Goal of this workflow: an in-plane stress of −2.216 GPa (within 0.500 GPa) for GaBAsN (P-6m2), reached by adjusting the biaxial strain in the (0001) plane. Each run is a rev-vdW-DF2 calculation in VASP 6.6.1. The set of settings that can be run is fixed to -1, -0.5, +0.5 and +1 %.

Our first setting is −1 %, which gives −5.278 GPa. So far the value is too low, and more stretching needs more tensile stress. That points to −0.5 % as the next setting, and it gives −2.563 GPa. Since the value is within the tolerance, the workflow stops at this point.